### Selection of a crystal by band gap from crystals that contain aluminium

The aim is to find which of 13 crystals that contain aluminium has a band gap of 1.172 eV, within 0.100 eV. The band gap is calculated with LDA in FLEUR, one candidate at a time. The underlying structures come from a prior relaxation with PBEsol.

For all candidates, the mean atomic mass is known beforehand:

<table>
<tr><th>candidate</th><th>structure</th><th>mean atomic mass (u)</th></tr>
<tr><td>CrAlFe2</td><td>Heusler</td><td>47.7</td></tr>
<tr><td>Al3GaAs2P2</td><td>P3m1</td><td>45.3</td></tr>
<tr><td>YAl2GaN4</td><td>Cm</td><td>33.6</td></tr>
<tr><td>Ga3AlN4</td><td>P3m1</td><td>36.5</td></tr>
<tr><td>InAlN2</td><td>P4/mmm</td><td>42.5</td></tr>
<tr><td>AlSbAsP</td><td>P3m1</td><td>63.7</td></tr>
<tr><td>Li2AlGaO4</td><td>C2/m</td><td>21.8</td></tr>
<tr><td>Al4Ni3Cu</td><td>Cmmm</td><td>43.4</td></tr>
<tr><td>AlGa2InO6</td><td>R3</td><td>37.7</td></tr>
<tr><td>Al2GaSbP2</td><td>P3m1</td><td>51.2</td></tr>
<tr><td>BaTiAl2O6</td><td>P4/mmm</td><td>33.5</td></tr>
<tr><td>AlW</td><td>Cmmm</td><td>105.4</td></tr>
<tr><td>BaAl2SnO6</td><td>R32</td><td>40.6</td></tr>
</table>

Earlier results for crystals that contain aluminium show that those with a higher mean atomic mass mostly have a smaller band gap, which guides the choice.

1. The first candidate is Al4Ni3Cu, with a band gap of 0.000 eV.
2. To raise the result, Li2AlGaO4 is chosen for its lower mean atomic mass of 21.8 u. It gives 4.745 eV.
3. By a straight line through the two latest results, the target lies near a mean atomic mass of 38.1 u. AlGa2InO6, at 37.7 u, is nearest and gives 2.656 eV.
4. The value is above the target. A candidate with a higher mean atomic mass, InAlN2 at 42.5 u, gives 1.163 eV.

This is within tolerance of the target, 1.172 eV, so this crystal is the one sought. The search took four runs.